# Choosing the share of Si replaced by Sn that gives Si3Ge3N8 (Pm) a target lattice parameter a

The lattice parameter a of Si3Ge3N8 (Pm) is to be brought to 7.8087 Å, within 0.0300 Å, by choosing the share of Si replaced by Sn. Calculations use PET-MAD-S 1.6 in UPET. Only the settings 0, 33.3, 66.7 and 100 % are available for calculation.

Run 1 is at 100 % and gives 8.4806 Å. A value that is too high at the end of the range leaves only one direction open. This was the case for the first run. The next run used 33.3 %. The calculation gave 8.0582 Å. A larger step in the same direction is needed. The run at 0 % gives 7.7902 Å. The deviation from 7.8087 Å is within the tolerance. In total, the search took three runs. Interpolating between the runs, the exact target of 7.8087 Å lies at about 2.3 %.